I search for the biaxial strain in the (10-10) plane that brings the minimum direct gap of AlGaO3 (R-3) to 3.518 eV ± 0.030 eV, calculating with PBEsol in CP2K. Structures had been relaxed with PBE prior to these runs. The settings I can compute are limited to -2.4, -1.2, 0, +1.2 and +2.4 %.

Starting at 0 %, I get 3.728 eV. The value is above the target. To find the direction, I run a second point at +2.4 %, which gives 3.247 eV.

The linear estimate from the last two runs is about +1.0 %. I run the closest setting, +1.2 %, and get 3.506 eV. The value is close enough to 3.518 eV, so I end the search after three runs.